**GeBr4 (P2_1/c): minimum direct gap against pressure**

Question: at which pressure does the minimum direct gap of GeBr4 (P2_1/c) reach 2.552 eV, within 0.010 eV? We answer this with rev-vdW-DF2 calculations in Quantum ESPRESSO 7.5. Only the settings 0, 1, 2 and 3 GPa are available for runs.

The first run, at 0 GPa, gives 2.699 eV.
Run one sat at the edge of the available settings. The value it gave was too high. So the search can only move one way from here. Next up is 1 GPa, which gives 2.614 eV.
A straight line through the last two points hits the target near 1.7 GPa. Running at 2 GPa, the closest setting, gives 2.551 eV.
The result falls within the tolerance. The search is done, with three runs in total.